We want to know the share of I replaced by H at which NaI (rock salt) has a volume per atom of 30.2 Å³, to within 1.0 Å³. The runs below were done with PBEsol in Quantum ESPRESSO 7.5. Keep in mind that runs exist for 0, 25, 50, 75 and 100 % only.

The first run, at 50 %, gives 27.1 Å³. The result is below the target. A single run does not tell us the direction, so a second one follows at 25 %, giving 30.4 Å³.

This is within the tolerance, so the search stops here. Interpolation between the runs places an exact 30.2 Å³ at about 26.5 %.